# Adjusting biaxial strain in the (001) plane to reach a specified volume per atom in Al8Cu3Rh (C2)

Which biaxial strain in the (001) plane gives Al8Cu3Rh (C2) a volume per atom of 15.420 Å³, to within 0.030 Å³? This is determined by calculations with MACE-MPA-0 in MACE 0.3.16. Runs are possible at -2.4, -1.2, 0, +1.2 and +2.4 % only.

The search begins at −2.4 %, which gives 14.743 Å³.
Because stretching a crystal usually gives it more volume, a value that is too low calls for a move toward −1.2 %. That run gives 14.907 Å³.
A straight line through the last two runs reaches the target at about +2.6 %. The nearest available setting is +2.4 %, which gives 15.401 Å³.
This is within the tolerance, and the search ends after three runs.